**A search among crystals of three elements for a chosen formation energy**

Among 10 crystals of three elements, I looked for one with a formation energy of -0.4784 eV/atom, within 0.1000 eV/atom, calculating the formation energy with r2SCAN+D3(BJ)-ATM in the unnamed code for one candidate at a time. For each candidate, the volume per atom has been calculated previously and is given in the following table.

```
candidate  structure  volume per atom (Å³)
YNbO4           C2/c                 12.22
Nb2Br3Cl5         P1                 26.57
CuIrMo2         Pmm2                 14.13
Hg5Te4Se         R3m                 33.81
Zr2S3O        Pmc2_1                 15.88
CsCd4P3         R-3m                 25.89
Nb2AsP            Pc                 16.60
WSeS              Pm                 19.51
Zr4GeO10        Immm                 10.56
AlGa2As3        Imm2                 22.55
```

To choose the next candidate, I relied on earlier results for crystals of three elements: those with a larger volume per atom mostly show a higher formation energy.

1. The first calculation, for CsCd4P3, gave -0.2902 eV/atom.
2. As the value was too high, I moved to AlGa2As3, whose volume per atom of 22.55 Å³ is smaller. It gave -0.4983 eV/atom.

The search can stop here, as this crystal matches the target value, -0.4784 eV/atom.